### Tuning the minimum direct gap of GaInP2 (P3m1) by biaxial strain in the (0001) plane

This section determines, by calculation with AM05 in ABINIT 10.8.3, the biaxial strain in the (0001) plane that gives GaInP2 (P3m1) a minimum direct gap of 0.54 eV to within 0.01 eV. Before these calculations, the structures were relaxed with PBE. At settings other than -1.6, -0.8, 0, +0.8 and +1.6 %, no runs could be done.

At 0 %, the first calculation yields 0.49 eV. Being too low, the result calls for a change of setting whose direction is not yet known. The run at +1.6 % gives 0.38 eV. Drawing a straight line through the two most recent results gives an estimate of about -0.73 %. At the nearest available setting, -0.8 %, the value is 0.54 eV. This result is close enough to the target of 0.54 eV, so the search stops here, after three runs in total.